### Tuning the density of Cd6TeSe2S3 (P31m) through the strain along [1-100] under uniaxial stress

For Cd6TeSe2S3 (P31m), the goal is a density of 5.11 g/cm³, with a tolerance of 0.01 g/cm³. The setting to vary is the strain along [1-100] under uniaxial stress, and each run is a PBE calculation in VASP. The available runs cover -3, -1.5, 0, +1.5 and +3 % and nothing in between.

The first run, at 0 %, gives 5.06 g/cm³. It is known that stretching a crystal usually lowers its density. With the current value too low, the search moves to −1.5 % and obtains 5.08 g/cm³. A straight line through the last two runs reaches the target at about −3.7 %. The nearest available setting is −3 %, which gives 5.11 g/cm³. The value meets the target of 5.11 g/cm³ within the tolerance. The search is complete after three runs.

The table below lists every run described above, in the order in which it was made.

```
strain (%)  density (g/cm³)
0                      5.06
−1.5                   5.08
−3                     5.11
```